At what volume per atom does Cd (fcc) have a pressure of -0.6 GPa, to within 0.3 GPa? I find out with calculations in the unnamed code, using revPBE. Only the settings 21.096, 23.014, 23.974, 24.932, 25.891 and 26.85 Å³ are open to calculation.

I start at 23.014 Å³ and obtain 1.4 GPa. With the value too high at this point, I use the fact that a smaller volume means a higher pressure. Accordingly I run 25.891 Å³ next, which gives -2.1 GPa. A linear estimate from the last two runs puts the target near 24.66 Å³. I run at 24.932 Å³, the closest available setting, and get -1.3 GPa. A straight line through the last two runs reaches the target at about 24.09 Å³. The nearest setting available is 23.974 Å³, which gives 0.0 GPa. I end the search without a match. Between 23.974 Å³ and 24.932 Å³, two neighbouring settings, the result passes -0.6 GPa, yet both fall outside the tolerance. Of the two, 23.974 Å³ comes closest with 0.0 GPa. Interpolating linearly, I place the target at about 24.42 Å³.